Target mean nearest-neighbour distance for GeBi2Te4 (single layer): search over strain along the line at right angles to a shortest lattice vector under uniaxial stress

For GeBi2Te4 (single layer), the strain along the line at right angles to a shortest lattice vector under uniaxial stress giving a mean nearest-neighbour distance of 3.021 Å within 0.001 Å is located by calculations with PET-MAD-S 1.6 in UPET. Runs can be performed at -1.6, -0.8, 0, +0.8 and +1.6 %, and at no other setting.

Starting at 0 %, the calculation returns 3.034 Å. It is known that stretching a crystal usually moves its atoms apart. As the value was too high, the search moved to −0.8 %, and the result was 3.027 Å.

From a straight line through the two latest runs, the target lies at about −1.49 %. The nearest setting available is −1.6 %. It gives 3.021 Å. The deviation from the target is within the tolerance. The search therefore ends.

For reference, the runs are tabulated below in the order in which they were made.

\begin{tabular}{lr}
\hline
strain (\%) & mean nearest-neighbour distance (Å) \\
\hline
0 & 3.034 \\
-0.8 & 3.027 \\
-1.6 & 3.021 \\
\hline
\end{tabular}